Which biaxial strain in the (10-10) plane brings AlInSbAs (P3m1) to the wanted volume per atom?

The task is to find the biaxial strain in the (10-10) plane that brings the volume per atom of AlInSbAs (P3m1) to 29.687 Å³, within 0.030 Å³. Calculations with SevenNet-0 in SevenNet 0.13.0 answer it. At present the workflow accepts just the settings -0.75, 0, +0.75 and +1.5 %.

We begin with a run at 0 %, which gives 29.911 Å³. The result so far is too high. Since stretching a crystal usually gives it more volume, the search moves to -0.75 %, which gives 29.701 Å³. That meets the tolerance, and the search for 29.687 Å³ ends here.